I look among 9 point defects in crystals that contain germanium for one with a substitution energy of 0.62 eV, within 0.06 eV. Each candidate is calculated separately with r2SCAN in VASP.

Earlier calculations give the change in volume per atom for each candidate, as listed here.

| candidate | crystal structure | defect | change in volume (%) |
|---|---|---|---|
| GeSnN2 | Ima2 | Al-doped, cell of 32 atoms | -0.649 |
| Si3GeC2 | I-4m2 | As-doped, cell of 30 atoms | 0.116 |
| SrPd2Ge2 | I4/mmm | As-doped, cell of 25 atoms | 0.040 |
| LaRhGe3 | I4mm | Ga-doped, cell of 25 atoms | -0.141 |
| Ge2Sn | P3m1 | Si-doped, cell of 24 atoms | -0.494 |
| Ta6SiGe | Pm-3 | As-doped, cell of 32 atoms | 0.262 |
| Ga4GeO8 | C2/m | Al-doped, cell of 26 atoms | -1.499 |
| Ru4Si3Ge | R3 | As-doped, cell of 32 atoms | 0.351 |
| Si7Ge | P2_1/m | Ga-doped, cell of 32 atoms | 0.438 |

For point defects in crystals that contain germanium, a larger change in volume per atom has mostly gone with a higher substitution energy in earlier results, and this guides my choice. Starting with Ga-doped LaRhGe3, I find -0.14 eV. Since the value is too low, I move to As-doped Ta6SiGe, whose change in volume per atom is larger at 0.262 %. The result is 0.26 eV. Too low. The next candidate should have a larger change in volume per atom, so I pick Ga-doped Si7Ge (0.438 %), which gives 0.61 eV. It matches the target of 0.62 eV within the tolerance, so this is the crystal I was looking for.